Which of 11 crystals of space group P3m1 has a mean nearest-neighbour distance within 0.020 Å of 2.077 Å? Candidates are calculated one by one with PBE in VASP. Known values of mean atomic mass for all candidates are listed here.

| candidate | mean atomic mass (u) |
|---|---|
| YbMnReSb2 | 131.5 |
| MgZn3Te2S2 | 67.5 |
| LaY2ScO6 | 45.8 |
| Cd5HgTe3S3 | 103.5 |
| Fe2Co7Pt | 71.9 |
| HfTi2CN2 | 52.4 |
| CrMoN2 | 44.0 |
| TaSi3C4 | 39.2 |
| MgHgS2 | 72.3 |
| Hf2NbMoN4 | 75.2 |
| AlSbAsP | 63.7 |

To steer the search, the trend from earlier results for crystals of space group P3m1 is used. Where the mean atomic mass is higher, the mean nearest-neighbour distance is mostly larger as well.

Starting with MgZn3Te2S2, the result is 2.497 Å.

The result is too high, so the next candidate has a lower mean atomic mass: TaSi3C4, at 39.2 u. It gives 1.929 Å.

On a linear estimate, the target corresponds to a mean atomic mass of about 46.6 u. Among the candidates not yet tried, LaY2ScO6 is closest with 45.8 u. Its result is 2.267 Å.

Joining the two most recent results by a straight line indicates a mean atomic mass of about 42.1 u. Among those left, CrMoN2 (44.0 u) lies nearest and gives 2.078 Å.

With this result the target of 2.077 Å is met, and the search stops after four runs.